Target lattice parameter c of WGe2 (I4/mmm): determination of the pressure

Calculations with PBE in CP2K determine the pressure at which the lattice parameter c of WGe2 (I4/mmm) comes to 8.300 Å, within 0.004 Å. Settings other than 0, 1.5, 3 and 4.5 GPa are not available.

The first run, at 0 GPa, gives 8.324 Å. With the value too high and given that pressure usually shortens the lattice parameters, the next run uses 1.5 GPa. It gives 8.299 Å. The result is within the tolerance, so the search stops here, after two runs. Interpolated between runs, 8.300 Å corresponds to about 1.44 GPa.